### Adjustment of pressure to set the Fermi velocity of Co2PI (P-6m2)

Sought: the pressure that gives Co2PI (P-6m2) a Fermi velocity of 3.222 ×10⁵ m/s ± 0.020 ×10⁵ m/s. Method: revTPSS. Program: VASP. Lattice parameters and atomic positions come from an earlier relaxation with PBE. Calculations are available only at 0, 5, 10 and 15 GPa.

Starting at 0 GPa, the value obtained is 3.063 ×10⁵ m/s.

Run 1 was placed at a boundary setting and returned a value below the target. All remaining candidates lie on one side of it. The next run, at 5 GPa, returned 3.224 ×10⁵ m/s.

This meets the target within the tolerance. No further runs were made.